### Candidates among crystals of three elements for a set Debye temperature

The search covers 12 crystals of three elements. The goal is a Debye temperature within 10.0 K of 385.5 K, computed with MACE-MPA-0 in MACE 0.3.16 for one candidate after another. The table lists the mean nearest-neighbour distance of each candidate, taken from earlier calculations.

```json
[
  {"candidate": "MgMnSe2", "structure": "R3m", "mean nearest-neighbour distance (Å)": 2.57},
  {"candidate": "NbFeO4", "structure": "Cmmm", "mean nearest-neighbour distance (Å)": 2.01},
  {"candidate": "AlRhIr", "structure": "P3m1", "mean nearest-neighbour distance (Å)": 2.55},
  {"candidate": "Co3PtTe4", "structure": "P2/m", "mean nearest-neighbour distance (Å)": 2.64},
  {"candidate": "AlNiRu", "structure": "P3m1", "mean nearest-neighbour distance (Å)": 2.50},
  {"candidate": "ZrHfN2", "structure": "P4/mmm", "mean nearest-neighbour distance (Å)": 2.28},
  {"candidate": "YNbO4", "structure": "Pmc2_1", "mean nearest-neighbour distance (Å)": 2.07},
  {"candidate": "TaNbN", "structure": "P4/nmm", "mean nearest-neighbour distance (Å)": 2.19},
  {"candidate": "GaIn2Sb3", "structure": "I-4m2", "mean nearest-neighbour distance (Å)": 2.78},
  {"candidate": "AlInP2", "structure": "R3m", "mean nearest-neighbour distance (Å)": 2.43},
  {"candidate": "BaGeO3", "structure": "R-3m", "mean nearest-neighbour distance (Å)": 2.13},
  {"candidate": "SnSiO3", "structure": "cubic perovskite", "mean nearest-neighbour distance (Å)": 2.02}
]
```

Earlier calculations on crystals of three elements show mean nearest-neighbour distances and Debye temperatures mostly moving in opposite directions: a larger mean nearest-neighbour distance tends to come with a lower Debye temperature. The search relies on this. The first candidate is YNbO4, with a Debye temperature of 450.0 K. The last result is above the target, so ZrHfN2 follows, whose mean nearest-neighbour distance of 2.28 Å is larger. It yields 504.2 K. Contrary to what its mean nearest-neighbour distance suggests, the value for ZrHfN2 moved away from the target. Factors other than the mean nearest-neighbour distance matter, and the search goes on. Since the value exceeds the target, we pick AlRhIr, with a larger mean nearest-neighbour distance of 2.55 Å. Its result is 381.5 K. AlRhIr meets the target with 381.5 K, after three runs.